The aim is to find the strain along [010] under uniaxial stress that brings the effective electron mass of Bi2S3 (Pnma) to 0.366 mₑ with a tolerance of 0.006 mₑ. Calculations are carried out at the LDA level in VASP 6.6.1. All structures had been optimised with PBE+D3(BJ) before the present calculations. Runs are available exclusively at -2, -1, 0, +1 and +2 %, and no intermediate settings were examined.

Starting at 0 %, we obtain 0.412 mₑ. The value so far is above the target. To establish the direction of change, a second run is made at +1 %, returning 0.402 mₑ.

Moving further in the same direction, to +2 %, is required, as the last step did not go far enough. The result is 0.369 mₑ. The target is reproduced within the tolerance, and the search terminates at this point.